# Target density for LaSb (rock salt): search over biaxial strain in the (001) plane

At which biaxial strain in the (001) plane does the density of LaSb (rock salt) reach 5.962 g/cm³, within 0.008 g/cm³? Calculations with r2SCAN in the unnamed plane-wave code answer this. Each run must use one of the following settings: 0, +0.5, +1 and +1.5 %.

At 0 %, the first calculation gives 6.124 g/cm³. The current value is too high. Since stretching a crystal usually lowers its density, the next run uses +1 %, which gives 6.019 g/cm³. Drawing a straight line through the last two runs puts the target at about +1.54 %. The run at +1.5 %, nearest to it, gives 5.967 g/cm³. That is close enough to 5.962 g/cm³, and no further runs are made.